The question is which biaxial strain in the (100) plane brings the volume per atom of Nb2Ge2BiSb (P4mm) to 20.00 Å³, within 0.04 Å³. Each run uses PET-MAD-S 1.6 in UPET. Only the settings -1.6, -0.8, 0, +0.8 and +1.6 % are available for runs.

Starting at −0.8 % gives 19.60 Å³.

So far the result is too low, and stretching a crystal usually gives it more volume. The search therefore moves to +0.8 %: 19.97 Å³. That meets the target of 20.00 Å³ within tolerance. The search stops here, after two runs.